Calculations with PBEsol, carried out in VASP 6.6.1, are used to find the strain along [11-20] under uniaxial stress that brings the band gap of Sc4ZnAs4S (R3m) to 1.011 eV, within 0.007 eV. Of all possible settings, only -1.5, -1, -0.5 and 0 % are covered by calculations.

The first run, at 0 %, gives 1.108 eV.

Too high a value at the very first setting, which lies at one end of the range, leaves settings on one side only. Of these, −1 % is tried next and gives 1.012 eV.

The search is complete after two runs, since the result lies within the tolerance.